# Finding the biaxial strain in the (110) plane that gives TiS2 (Fd-3m) a wanted volume per atom

We want the volume per atom of TiS2 (Fd-3m) to come to 18.670 Å³, within 0.050 Å³, by changing the biaxial strain in the (110) plane. Calculations with GFN1-xTB in tblite 0.8.0 show when it does. The choice is limited to -2, -1, 0, +1 and +2 %, the only settings at which runs can be made.

The first run, at 0 %, gives 18.764 Å³. The value is too high. Since stretching a crystal usually gives it more volume, the next setting to try is -1 %, which gives 18.521 Å³. Here the search ends without a match. The results for -1 % and 0 % bracket 18.670 Å³, but neither is close enough. The best available is 0 %, giving 18.764 Å³. Straight-line interpolation puts the target at about -0.4 %.